Biaxial strain in the (111) plane needed for a target basal-plane product of resistivity and mean free path in W (bcc)

At which biaxial strain in the (111) plane does the basal-plane product of resistivity and mean free path of W (bcc) reach 7.62 ×10⁻¹⁶ Ω m², within 0.03 ×10⁻¹⁶ Ω m²? Calculations with PBE in Elk answer this. Before these calculations, all structures had been relaxed with PBEsol. The data set covers -2, -1, +1 and +2 % and no other settings.

The search begins at +2 %, with a result of 8.48 ×10⁻¹⁶ Ω m². The first run used a setting at one end of the range. Its result was too high. Only settings on one side are left. The next run uses +1 % and gives 8.38 ×10⁻¹⁶ Ω m². The last step went the right way but not far enough. The next run is at -1 %, further on. It gives 7.71 ×10⁻¹⁶ Ω m². The direction is right, but the step was too small. A run at -2 % gives 7.63 ×10⁻¹⁶ Ω m². The target is met within the tolerance. The search ends after four runs.